The question is which of 13 crystals of three elements has a minimum direct gap of 1.6 eV, within 0.2 eV. I calculate the minimum direct gap for one candidate at a time with HSE06 in VASP 6.6.1. For the structures, I used those obtained earlier by relaxation with PBE.

The mean atomic mass is already known for each candidate:

```
candidate          mean atomic mass (u)
Al2AsP (R3m)                         40
ZnCd3Te4 (P-43m)                    114
MgZn2Te3 (P3m1)                      90
Hf3SiO8 (P-43m)                      58
Pb4Te3Se (R-3m)                     161
HfSiO4 (P-4m2)                       45
Y2MgSe4 (spinel)                     74
RbLi2H3 (P-3m1)                      17
Na6BiSb (P-6m2)                      59
SnPb4Se5 (I4/mmm)                   134
Sc3BN4 (Amm2)                        25
SrHfO3 (I4/mcm)                      63
CuInS2 (P6_3/mmc)                    61
```

For crystals of three elements, earlier results show the mean atomic mass and the minimum direct gap mostly moving in opposite directions: a higher mean atomic mass, a smaller minimum direct gap. I choose the candidates with this in mind.

My first calculation is for HfSiO4. It gives 4.0 eV. The last value is too high. I continue with ZnCd3Te4, whose mean atomic mass of 114 u is higher, and get 1.5 eV. The result is close enough to 1.6 eV, so this crystal is my answer.